### Identifying a crystal with the target Sommerfeld coefficient among crystals of space group Pm-3m

Among 13 crystals of space group Pm-3m, we look for one with a Sommerfeld coefficient of 1.1 mJ/(K²·mol of atoms) within 0.1 mJ/(K²·mol of atoms), calculating candidates one at a time with PBEsol+DMFT in w2dynamics. The calculations use structures previously relaxed with r2SCAN. The DMFT results are for the paramagnetic state at 600 K. The maximum instantaneous d-shell moment of each candidate, known from earlier calculations, is listed below.

| candidate | max. instantaneous moment of a d shell (μB) |
|---|---|
| Ti4O | 1.69 |
| TiAl3N4 | 1.45 |
| Ni3IrSi8 | 0.97 |
| Al8Pt7Ru | 1.38 |
| Nb15In | 1.75 |
| Ni3PtSi8 | 0.97 |
| ZrV3N4 | 1.94 |
| HfV3N4 | 1.92 |
| Al8Pt5Ru3 | 1.37 |
| TiTa3C4 | 1.50 |
| InCo3C | 1.45 |
| TaV3C4 | 1.74 |
| TiV3N4 | 1.84 |

The choice uses the trend found earlier for crystals of space group Pm-3m: a larger maximum instantaneous d-shell moment mostly comes with a larger Sommerfeld coefficient. The search begins with TaV3C4, with a Sommerfeld coefficient of 1.6 mJ/(K²·mol of atoms). Too high. The next candidate has a smaller maximum instantaneous d-shell moment: Ti4O, at 1.69 μB, gives 2.3 mJ/(K²·mol of atoms). The result for Ti4O runs against the rule of thumb and lies further from the target, so more than the maximum instantaneous d-shell moment matters. We continue. A smaller maximum instantaneous d-shell moment should lower the result, so Al8Pt7Ru (1.38 μB) is calculated next, giving 1.1 mJ/(K²·mol of atoms). This result is within tolerance of the target, so this is the crystal sought.